This search goes through 11 sheets that contain platinum looking for a band gap of 1.096 eV (tolerance 0.050 eV). Each candidate is calculated on its own, using LDA in SIESTA.

From earlier calculations we already know the mean nearest-neighbour distance for every candidate. Here they are:

| candidate | form | mean nearest-neighbour distance (Å) |
|---|---|---|
| Pt2TeSe3 | 2 layers | 2.5602 |
| Pt3SnSe6S2 | single layer | 2.4659 |
| HfPtTe2S2 | single layer | 2.5177 |
| NbPtTe2SeS | single layer | 2.5539 |
| PtSn3Se6S2 | single layer | 2.5381 |
| PtSnTe2S2 | single layer | 2.5360 |
| Pt2Se3S | single layer | 2.4429 |
| PtO2 | single layer | 2.0157 |
| PtSnS4 | single layer | 2.4144 |
| PdPtS4 | single layer | 2.3635 |
| PtTe | turned 180°, Te over Pt | 2.6149 |

Earlier results for sheets that contain platinum show that those with a larger mean nearest-neighbour distance mostly have a smaller band gap, which helps pick the next candidate.

Run 1 is PtSnTe2S2, and the band gap comes out as 0.000 eV. That falls short. Trying a smaller mean nearest-neighbour distance with PdPtS4 (2.3635 Å) gives 1.148 eV. Going by a linear estimate, the target sits at a mean nearest-neighbour distance of about 2.3713 Å. We ran PtSnS4 (2.4144 Å), the closest left, and got 1.128 eV. Good enough. PtSnS4 comes out at 1.128 eV, so we stop here after three runs.